In this exercise we look among 10 crystals that contain selenium for one with a mean nearest-neighbour distance of 2.952 Å, within 0.020 Å. The mean nearest-neighbour distance is calculated for one candidate at a time with PET-OMAD-S in UPET.

For each candidate we already know the mean atomic mass, as listed below.

```json
[
  {"candidate": "HgPbSeS", "structure": "P3m1", "mean atomic mass (u)": 130},
  {"candidate": "Zn2Be2Te2SeS", "structure": "P3m1", "mean atomic mass (u)": 64},
  {"candidate": "LiBSe2", "structure": "P3m1", "mean atomic mass (u)": 44},
  {"candidate": "HgPbSe2", "structure": "P-4m2", "mean atomic mass (u)": 141},
  {"candidate": "Hg3PbTe3Se", "structure": "P4/mmm", "mean atomic mass (u)": 159},
  {"candidate": "Y2SeS", "structure": "P4/mmm", "mean atomic mass (u)": 72},
  {"candidate": "Mg3CdSe3S", "structure": "R3m", "mean atomic mass (u)": 57},
  {"candidate": "Cd4PbSeS4", "structure": "I-4m2", "mean atomic mass (u)": 86},
  {"candidate": "Li2AlGaSe4", "structure": "I-4", "mean atomic mass (u)": 53},
  {"candidate": "In4TeSeC2", "structure": "R3m", "mean atomic mass (u)": 86}
]
```

The choice of candidates is guided by earlier results for crystals that contain selenium, in which a higher mean atomic mass mostly comes with a larger mean nearest-neighbour distance.

1. We start with Li2AlGaSe4, whose mean nearest-neighbour distance comes out as 2.431 Å.
2. The result lies below the target. Following the rule of thumb, we pick a crystal whose mean atomic mass is higher, namely HgPbSe2 (141 u), and obtain 2.738 Å.
3. Because the value is below the target, we look for a higher mean atomic mass and take Hg3PbTe3Se (159 u). Its result is 2.966 Å.

This is the crystal we wanted, found after three runs.